# Which of the crystals of space group Cmc2_1 comes closest to the wanted minimum direct gap

Which of 10 crystals of space group Cmc2_1 has a minimum direct gap of 1.750 eV, within 0.200 eV? The minimum direct gap is calculated with HSE06@PBE in GPAW, one candidate at a time. All structures had been relaxed with r2SCAN before these calculations. The candidates and their known mean atomic masses are listed here.

```
candidate  mean atomic mass (u)
Zn2CdO3                    48.5
Mg2PbSe2S                  74.3
Mg2ZnSe2S                  50.7
Zn2CdS3                    56.6
Pb3IF5                     93.7
Si2N2O                     20.0
Zn2CdTe3                  104.3
Li2SiO3                    15.0
Zn2CdSe3                   80.0
Li2GeO3                    22.4
```

The choice is guided by earlier results for crystals of space group Cmc2_1. In these, a higher mean atomic mass mostly accompanies a smaller minimum direct gap.

1. The first candidate is Mg2ZnSe2S. Its minimum direct gap comes out as 3.489 eV.
2. To bring the value down, a candidate with a higher mean atomic mass is taken: Zn2CdSe3, at 80.0 u. The result is 1.964 eV.
3. A straight line through the two most recent points reaches the target at a mean atomic mass of roughly 84.1 u. The nearest candidate left is Pb3IF5, at 93.7 u, and its result is 4.412 eV.
4. Pb3IF5 does not follow the expected trend, since its result lies further from the target. The mean atomic mass is not the only influence. The search is continued. To bring the value down, a candidate with a higher mean atomic mass is taken: Zn2CdTe3, at 104.3 u. The result is 1.829 eV.

The result matches the target of 1.750 eV within the tolerance. This crystal is the one looked for.